# Matching the volume per atom of Ta2O5 (Pmmn) to a target value through the strain along [001] under uniaxial stress

Calculations with PBEsol in VASP are used to find the strain along [001] under uniaxial stress at which Ta2O5 (Pmmn) has a volume per atom of 13.641 Å³, to within 0.030 Å³. Calculations are available for -3, -1.5, 0, +1.5 and +3 % only.

The first calculation, at 0 %, results in 13.822 Å³.

The result is too high, and stretching a crystal usually gives it more volume. The next setting is therefore -1.5 %, for which 13.648 Å³ is obtained. The target is thus met within the tolerance after two runs.